Among 14 crystals of space group R3m, we are looking for one with a density of 7.516 g/cm³, within 0.200 g/cm³. We compute the density for one crystal after another, using PBEsol in VASP.

We don't have to calculate the mean atomic mass. It is already known for all candidates:

```
candidate    mean atomic mass (u)
Ga3Sb4As2P5                    71
NaBiTeSe                      110
AlIn3SbN3                      67
AlCu2Ag2                       74
ZnPb4Te4Se                    148
ZnAlAsSe                       62
K2TeBr3Cl3                     61
VCu3SeS3                       52
Cu2IBr                         83
B12AsP                         17
Al5As3P2                       42
Li2AlCuAs2                     42
Al3Ga4N7                       33
MnHgSeS                        92
```

Among crystals of space group R3m, earlier results show that a higher mean atomic mass mostly comes with a higher density. This guides which candidate we try next. We begin with ZnAlAsSe. The calculation gives 4.514 g/cm³. As the result falls short of the target, MnHgSeS, with a higher mean atomic mass of 92 u, is calculated next and gives 7.547 g/cm³. This result is close enough to 7.516 g/cm³, which makes it the crystal we were after.